The task is to find the biaxial strain in the (100) plane at which the volume per atom of In3SbAsP (Cm) reaches 29.42 Å³, within 0.07 Å³. PBEsol calculations in GPAW provide the answer. The available runs cover -1.2, 0, +1.2 and +2.4 % and no settings in between.

We start at 0 % and obtain 28.99 Å³.

The current result is too low, and stretching a crystal usually gives it more volume. The search therefore tries +2.4 % next and obtains 29.89 Å³.

From the last two runs, a linear estimate gives about +1.1 %. The closest setting is +1.2 %, and it gives 29.44 Å³.

This lies within the tolerance around the target of 29.42 Å³, so the search stops after three runs.